Target: a density of 11.50 g/cm³, within 0.30 g/cm³. Candidates: 13 crystals of space group R3m. Each is calculated in turn with PBE, using VASP 6.6.1. The table lists the known mean atomic mass of each candidate.

| candidate | mean atomic mass (u) |
|---|---|
| SiSn3C | 79.2 |
| Mg5Zn3Se8 | 59.3 |
| LiGaSe2 | 58.7 |
| Pt3Pb2TeS | 165.6 |
| Ga5Bi2Sb3 | 113.2 |
| Mg2Zn3Cd2S7 | 49.6 |
| SiSn5Pb4 | 145.0 |
| Ga7Sb6As | 92.4 |
| ZnCdSeS | 72.2 |
| K2RuBr3Cl3 | 58.4 |
| NbWC | 96.3 |
| Al2O3 | 20.4 |
| Hf3Ta2Nb2N7 | 84.4 |

For crystals of space group R3m, a higher mean atomic mass has mostly gone with a higher density in earlier results, and the choice follows this.

ZnCdSeS is calculated first and gives 4.83 g/cm³.

The result is below the target. A higher mean atomic mass is needed, so SiSn5Pb4 (145.0 u) comes next and gives 6.41 g/cm³.

Too low, so next a crystal with a higher mean atomic mass: Pt3Pb2TeS, at 165.6 u. It gives 11.54 g/cm³.

This is the crystal sought, and the search stops here after three runs.